Our target is a lattice parameter a of 3.8601 Å for Mn2FeSnC (P4/mmm), within 0.0030 Å, and the setting to vary is the pressure. Each run is a PBE calculation in VASP 6.6.1. The choice is limited, as the calculations can be carried out only at 0, 2, 4 and 8 GPa.

Starting at 0 GPa, we obtain 3.8760 Å. So far the value is too high. Since pressure usually shortens the lattice parameters, the next setting to try is 2 GPa, which gives 3.8600 Å. With 3.8600 Å at 2 GPa, the target is met, after two runs in all.